LiI (wurtzite): the biaxial strain in the (0001) plane required for a given density

The question was at which biaxial strain in the (0001) plane the density of LiI (wurtzite) reaches 3.28 g/cm³, within 0.01 g/cm³. It was answered by calculations with PBE in VASP 6.6.1. Runs can only be carried out at the following settings: -1.2, 0, +1.2 and +2.4 %.

The search was started at 0 %, where 3.33 g/cm³ was obtained. The run so far gave a value that is too high, and stretching a crystal usually lowers its density. This points towards +1.2 %, which was run next and gave 3.28 g/cm³. With this result the target of 3.28 g/cm³ is reached within the tolerance, and the search was ended after two runs.